Selecting from films that contain nitrogen by ionisation energy

Which of these 11 films that contain nitrogen has an ionisation energy of 6.04 eV, within 0.05 eV? We calculate the ionisation energy with PBE in GPAW, one candidate at a time. Keep in mind that the structures were not relaxed with the same method: the relaxation was done with LDA.

Before starting, it helps to look at what is already known. The band gap of each candidate has been calculated before and is given below.

| candidate | crystal structure | film | band gap (eV) |
|---|---|---|---|
| Al4As3N(10-10) | – | 14 Å, N at the surface | 1.0 |
| Si2N2O(010) | Cmc2_1 | 5.5 Å | 2.9 |
| Al2Ga2In2As5N(11-20) | – | 8 Å, N at the surface | 1.0 |
| Si15Sb2N18(0001) | – | 7 Å, Sb at the surface | 1.6 |
| Ga3As2N(10-10) | – | 10 Å, N at the surface | 0.2 |
| AlN(10-10) | wurtzite | 8.0 Å | 2.6 |
| Si15As2N18(0001) | – | 7 Å, As at the surface | 1.2 |
| ScAlN2(110) | P4/mmm | 8.5 Å | 1.3 |
| Si3N4(0001) | – | 7 Å, N at the surface | 1.9 |
| Si15P2N18(0001) | – | 7 Å, P at the surface | 1.5 |
| BN(11-20) | wurtzite | 6.4 Å | 3.6 |

Among films that contain nitrogen, a larger band gap has mostly gone with a higher ionisation energy in earlier results. This tells us where to look first.

We begin with Ga3As2N(10-10), which gives 4.72 eV.

Too low. We therefore choose Si3N4(0001), with a larger band gap of 1.9 eV, and obtain 5.71 eV.

Fitting a straight line through the last two points, we aim for a band gap of about 2.5 eV. That leads us to AlN(10-10) (2.6 eV), which gives 5.59 eV.

With AlN(10-10), the result moved away from the target although the band gap pointed the other way. We take this into account and go on. To bring the result up, we pick a crystal with a larger band gap, namely Si2N2O(010) at 2.9 eV. The calculation gives 6.07 eV.

So this crystal fits the target within the tolerance, and we stop here.